Which of 11 films with (11-20) faces comes to an ionisation energy of 5.86 eV, give or take 0.07 eV? To find out, RPBE calculations in Quantum ESPRESSO are run for one candidate at a time. Atomic positions and cells were taken from a prior relaxation with PBE. For each candidate the band gap is already known from earlier calculations, and these values are collected in the following table.

| candidate | crystal structure | film | band gap (eV) |
|---|---|---|---|
| Ge2SnTe3(11-20) | – | 13 Å, Sn at the surface | 0.239 |
| Mg2PCl(11-20) | P3m1 | 11.9 Å | 1.717 |
| CdHgS2(11-20) | P3m1 | 4.2 Å | 1.890 |
| CdGe2Te3(11-20) | – | 13 Å, Cd at the surface | 0.498 |
| GeTe(11-20) | – | 13 Å, Ge at the surface | 0.694 |
| Si3C(11-20) | P3m1 | 6.8 Å | 0.223 |
| CdS(11-20) | wurtzite | 10.5 Å | 1.827 |
| Al5As3P2(11-20) | R3m | 8.0 Å | 1.282 |
| HfSiC2(11-20) | R3m | 6.6 Å | 0.856 |
| Ge2PbTe3(11-20) | – | 13 Å, Pb at the surface | 0.557 |
| InBP2(11-20) | R3m | 7.4 Å | 0.638 |

For films with (11-20) faces, earlier calculations indicate that where the band gap is larger, the ionisation energy is mostly higher as well. This trend steers the search.

1. Starting with Ge2PbTe3(11-20), the calculation gives 4.04 eV.
2. Since the result lies below the target, the next candidate should have a larger band gap. The crystal CdHgS2(11-20), with 1.890 eV, gives 5.84 eV.

This result lies within the tolerance, and the crystal is the one sought.